Runs with SCAN in VASP are to find the biaxial strain in the (0001) plane at which the mean nearest-neighbour distance of NaNbN2 (R-3m) is 2.2356 Å, within 0.0020 Å. The settings are limited to 0, +1, +2 and +3 %.

The first setting, 0 %, gives 2.2142 Å. So far the value is too low. It is known that stretching a crystal usually moves its atoms apart, so the next run uses +1 % and gives 2.2242 Å. A straight line through the last two runs reaches the target near +2.1 %. The nearest available setting is +2 %, which gives 2.2349 Å. This is within tolerance, and the search ends after three runs.

Below is every run from this text, in run order.

```
strain (%)  mean nearest-neighbour distance (Å)
0                                        2.2142
1                                        2.2242
2                                        2.2349
```